The target is a c-axis lattice thermal conductivity at 300 K of 49.94 W/(m K) for AlCuO2 (R-3m), with a tolerance of 0.50 W/(m K). The setting varied is biaxial strain in the (0001) plane, and each point is calculated with PET-OMAD-S in UPET 0.3.1. Calculations are available only at -0.5, 0, +0.5 and +1 %.

The first run, at +0.5 %, gives 52.76 W/(m K).

The value is too high, but a single point gives no direction. At 0 % the result is 55.97 W/(m K).

A straight line through the last two runs reaches the target at about +0.94 %. The nearest available setting is +1 %, which gives 49.63 W/(m K).

With the result this close to 49.94 W/(m K), within the tolerance, no further runs are needed. The search took three runs.